Which pressure gives Sr2ZrPbO6 (Fm-3m) a volume per atom of 14.966 Å³, within 0.040 Å³, is the question here, and calculations with SevenNet-0 in SevenNet 0.13.0 settle it. We restrict the runs to 0, 2.5, 5 and 7.5 GPa, and no intermediate settings are computed.

Starting at 7.5 GPa, we find 14.497 Å³. The current result is too low, and pressure lowers the volume per atom. The next run therefore uses 5 GPa and yields 14.719 Å³.

The linear estimate from the last two runs points to about 2.2 GPa. We run the nearest available setting, 2.5 GPa, and obtain 14.966 Å³. This meets the target of 14.966 Å³ within the tolerance, so no further runs are needed.